The question to be answered is at which thickness of a film with (11-20) faces the density of states near the Fermi level of Ti (P6/mmm) reaches 1.597 states/eV per atom, within 0.040 states/eV per atom. It is answered by calculations with LDA in CP2K. All structures used here had been relaxed beforehand, with PBE. Calculations can be carried out at the following settings only: 4.6, 6.9, 9.1 and 11.4 Å.

The search is begun at 4.6 Å, where 2.212 states/eV per atom is found. The first run is made at an extreme setting and yields a value that is too high. The remaining settings all lie on one side of it, so 9.1 Å is chosen next. The result is 1.609 states/eV per atom. The required value, 1.597 states/eV per atom, is reproduced within the tolerance, and the search is concluded.